The task was to set the strain along [001] under uniaxial stress so that SrCaO4 (I422) had a band gap of 4.763 eV, within 0.020 eV. Calculations with HSE06@PBE in GPAW 26.7.0 answered it. Before these calculations, the structures were relaxed with PBEsol. The available settings were -1.5, 0, +1.5 and +3 %. No others could be used.

A first run at 0 % came out at 4.893 eV. That was too high. One run did not show which way to go, so we tried +1.5 %. It gave 4.755 eV. This was within the tolerance. The search stopped. The runs, interpolated, put exactly 4.763 eV at about +1.41 %.